We look for the share of Ge replaced by Si that brings the mean nearest-neighbour distance of Ge (diamond) to 2.422 Å (tolerance 0.004 Å), calculating with PET-OMat-S in UPET. Keep in mind that runs are restricted to 0, 37.5, 50, 87.5 and 100 %.

At 100 %, the result is 2.367 Å.

We started at the end of the range, and the result came out too low. That leaves settings on one side only. Next is 50 %, which gives 2.425 Å.

So the setting is 50 %, giving 2.425 Å against a target of 2.422 Å. In total the search took two runs.

An interpolation between the runs suggests that 2.422 Å is hit exactly at about 52.6 %.